Calculations with optB88-vdW in CP2K 2026.2 were run for Ta2MoO8 (Cmm2) to find the pressure giving a band gap of 1.041 eV, within 0.006 eV. Runs could be carried out only at 0, 5, 10 and 15 GPa.

We started at 0 GPa, which gave 1.028 eV. The first result, obtained at the end of the available range, was too low. Only one direction was left to search, and 5 GPa was tried next. It gave 1.043 eV.

This was close enough to the target, and we stopped the search at that point. By interpolating between the runs, we estimated that exactly 1.041 eV lay at about 4.33 GPa.